Selecting from crystals that contain gallium by their minimum direct gaps

Among 9 crystals that contain gallium, the task is to identify a crystal whose minimum direct gap equals 2.690 eV within 0.090 eV. Each candidate in turn is calculated with PBE+D4 in CP2K. Before these calculations, the structures were relaxed with a different method, PBEsol. The following table gives the mean atomic mass of each candidate, which is known beforehand.

```
candidate       structure  mean atomic mass (u)
Al4Ga4SbAs7            Pm                  64.6
Al3Ga5N8               Cm                  33.9
ZnAlGaO4             Imma                  32.3
Al5Ga2InSb2As6         Pm                  67.6
Ga2AsP               P3m1                  61.3
AlGaIn3P5              Cm                  59.6
BaGa2As2           P2_1/c                  85.3
Ga3AlN4              P3m1                  36.5
GaInO3                R3c                  46.5
```

Earlier results for crystals that contain gallium indicate that a higher mean atomic mass mostly goes together with a smaller minimum direct gap. The choice of candidates was based on this. Starting with Al4Ga4SbAs7, the calculated minimum direct gap is 0.423 eV. Since the result lies below the target, the next candidate should have a lower mean atomic mass. This is ZnAlGaO4, with 32.3 u, and its calculation gives 3.278 eV. A linear estimate from the two most recent results places the target near a mean atomic mass of 39.0 u. Among the crystals left, Ga3AlN4, with 36.5 u, is closest and yields 2.318 eV. A straight line through the last two results puts the target at a mean atomic mass of about 34.9 u. Of the remaining candidates, Al3Ga5N8 comes nearest, with 33.9 u, and it gives 2.747 eV. This crystal is therefore the one that was sought, found after four runs.